Finding the share of Na replaced by Li that gives NaBr (rock salt) a chosen band gap

For NaBr (rock salt), which share of Na replaced by Li gives a band gap of 4.020 eV, within 0.050 eV? We answer this with calculations in Quantum ESPRESSO 7.5, using PBEsol. A run may be requested at 0, 25, 50, 75 and 100 %, but not at any other setting.

We begin at 25 %, which gives 4.181 eV. That is too high, and one run does not show which way to go, so a second run is made at 75 %. It gives 4.611 eV. The last two points, joined by a straight line, reach the target at about 6 %. The closest available setting, 0 %, gives 4.053 eV. This is within the tolerance of the target, and the search is complete.